Finding the pressure that gives In2TeSe (R3m) the wanted volume per atom

The aim is to find the pressure at which In2TeSe (R3m) reaches a volume per atom of 30.250 Å³, to within 0.300 Å³. We use r2SCAN+D3(BJ) calculations, run in GPAW 26.7.0. Calculations are only available at the following settings: 0, 2, 4 and 8 GPa.

The first run, at 0 GPa, gives 32.300 Å³. With the value too high at this point, the physics helps: pressure lowers the volume per atom. Following that, the next setting is 4 GPa, which gave 28.951 Å³. Following a straight line through the last two runs, the target falls at about 2.4 GPa. So the next run is at 2 GPa, the nearest available setting, giving 30.282 Å³. That is inside the tolerance for a target of 30.250 Å³, so we stop after three runs.